Mean nearest-neighbour distance of MgZnCdO3 (Cmc2_1) as a function of share of O replaced by S

At which share of O replaced by S does MgZnCdO3 (Cmc2_1) attain a mean nearest-neighbour distance of 2.0541 Å, to within 0.0100 Å? This was determined from PBE+D3(BJ) calculations performed with SIESTA 5.4.2. Calculations are available only at the following settings: 0, 16.7, 66.7, 83.3 and 100 %.

The search started at 83.3 % with a result of 2.3027 Å. The result is too high. Because one run does not reveal the trend, a further calculation at 66.7 % was carried out, giving 2.2296 Å. A linear estimate from the last two results places the target near 27 %. At the closest available setting, 16.7 %, we obtain 2.0550 Å. The result is within the tolerance, so no further runs were required.

The complete set of runs is given in the following table, ordered as they were performed.

| share replaced (%) | mean nearest-neighbour distance (Å) |
|---|---|
| 83.3 | 2.3027 |
| 66.7 | 2.2296 |
| 16.7 | 2.0550 |